**Strain along [001] under uniaxial stress as a control on the volume per atom of Nb2O5 (C2/m)**

The task: find the strain along [001] under uniaxial stress at which Nb2O5 (C2/m) has a volume per atom of 14.218 Å³, within 0.020 Å³. We calculate with r2SCAN in VASP 6.6.1. We restrict the search to -1.2, 0, +1.2 and +2.4 %, since these are the only settings at which a run is possible.

Our first setting is 0 %. It gives 14.007 Å³. So far the result is too low. We know that stretching a crystal usually gives it more volume. This points us to +1.2 %, and the run there gives 14.120 Å³.

We fit a straight line to the last two runs and read off about +2.2 %. The run at +2.4 %, nearest to that, gives 14.231 Å³. This is within the tolerance, so the search stops here.

Here are all the runs from this section, in the order we carried them out.

```
strain (%)  volume per atom (Å³)
0                         14.007
1.2                       14.120
2.4                       14.231
```